The task was to determine the biaxial strain in its plane that brings the maximum zone-centre phonon frequency without LO shift of WS2 (single layer) to 435.39 cm⁻¹ within 1.00 cm⁻¹. I used LDA in VASP for this. The calculations can only be carried out at -1.5, 0, +1.5 and +3 %, so the answer is limited to these settings.

The starting point was 0 %, where the result was 442.12 cm⁻¹. The result is too high, but a single run cannot indicate the direction. A second run at +1.5 % gave 434.76 cm⁻¹. With this result the target is met within the tolerance, after two runs. If one interpolates between the runs, a value of exactly 435.39 cm⁻¹ corresponds to about +1.37 %.